Sought: the strain along [0001] under uniaxial stress at which the mean nearest-neighbour distance of AlBSbP (P3m1) reaches 2.1679 Å, within 0.0006 Å. This is answered by calculations with PBEsol+SOC in VASP. Only the settings 0, +0.8, +1.6 and +2.4 % can be used for runs.

First, +0.8 % is tried, giving 2.1591 Å.

The value so far is too low. Since stretching a crystal usually moves its atoms apart, +2.4 % was run next. It gave 2.1675 Å.

The target of 2.1679 Å is met within the tolerance. The search is complete after two runs.